Which of these 14 crystals of space group Amm2 has a density of 10.50 g/cm³, within 0.30 g/cm³? We'll check them one by one, using PBEsol in the unnamed plane-wave code. For each candidate we already know the mean atomic mass. Here it is:

| candidate | mean atomic mass (u) |
|---|---|
| Al2In2BiP3 | 73 |
| Zn7CuO8 | 41 |
| Hf2TiTaN2 | 102 |
| Y3BiSe2O4 | 70 |
| La2AuPt3Si4 | 117 |
| InNiSn | 97 |
| Nb6PbO16 | 44 |
| ZrV3CN3 | 37 |
| CaZrSi2 | 47 |
| Mg7ZnTe2Se6 | 60 |
| LiZr2FeO6 | 34 |
| AlGa2InSb4 | 96 |
| Ta3Nb2N5 | 80 |
| Ba2Na3SrP3 | 58 |

We look at earlier results for crystals of space group Amm2. Those with a higher mean atomic mass mostly show a higher density. So we choose with that in mind.

1. We start with Nb6PbO16. Its density comes out at 5.72 g/cm³.
2. That's below the target. We go for a higher mean atomic mass: AlGa2InSb4, with 96 u. Result: 5.29 g/cm³.
3. The result for AlGa2InSb4 moved away from the target. That goes against the rule of thumb. So the mean atomic mass isn't all that counts. We keep going. We are below the target and therefore move to a higher mean atomic mass. For La2AuPt3Si4, at 117 u, we find 10.47 g/cm³.

That matches 10.50 g/cm³. This is the one. It took three runs.